Here we ask which of 12 films that contain zinc comes within 0.060 eV of an electron affinity of 3.367 eV. Calculations with PBE+D3(BJ) in CP2K are run for one candidate after another. Before these calculations, all structures were relaxed with PBEsol.

The table below gives the band gap for each candidate, taken from earlier calculations.

| candidate | crystal structure | film | band gap (eV) |
|---|---|---|---|
| Mg2ZnCdO4(11-20) | R-3m | 6.1 Å | 0.64 |
| Mg3Zn2O5(001) | Immm | 22.5 Å | 1.40 |
| MgZn2CdO4(010) | Cm | 8.3 Å | 1.38 |
| Zn2HgSe3(100) | Imm2 | 8.2 Å | 1.34 |
| Zn2SeS(11-20) | R3m | 5.8 Å | 2.20 |
| Zn3CdO4(11-20) | P3m1 | 6.6 Å | 1.18 |
| Mg3ZnO4(110) | P4/mmm | 4.2 Å | 2.33 |
| LaZnAgAs2(11-20) | P3m1 | 4.3 Å | 0.97 |
| Mg5Zn3Hg2O10(11-20) | – | 8 Å, Hg at the surface | 1.69 |
| Mg2Zn2TeSe3(11-20) | – | 8 Å, Te at the surface | 2.38 |
| ZnTe(10-10) | wurtzite | 11.1 Å | 1.71 |
| Zn3TeSeS(11-20) | P3m1 | 4.0 Å | 2.77 |

Earlier results for films that contain zinc show that those with a larger band gap mostly have a smaller electron affinity. We use this to guide the choice among the candidates. Starting with Zn3CdO4(11-20), we find an electron affinity of 4.778 eV. The result is above the target. We therefore move to a larger band gap and try Mg2Zn2TeSe3(11-20) (2.38 eV), which gives 3.353 eV. Mg2Zn2TeSe3(11-20) meets the target with 3.353 eV, after two runs.